# Pressure as a control parameter for the lattice parameter a of MnWSb2 (P-3m1)

For MnWSb2 (P-3m1), the pressure required to bring the lattice parameter a to 3.915 Å, within 0.010 Å, was established by a series of PBE calculations with GPAW. Runs can be performed only at the settings 0, 1.5, 3 and 4.5 GPa, and no intermediate values are accessible.

At 0 GPa, a value of 4.200 Å was obtained.

The value obtained so far was too high. Since pressure usually shortens the lattice parameters, the search moved to 3 GPa, which gave 3.920 Å.

The deviation from the target of 3.915 Å is smaller than the tolerance, and the search was stopped at this point.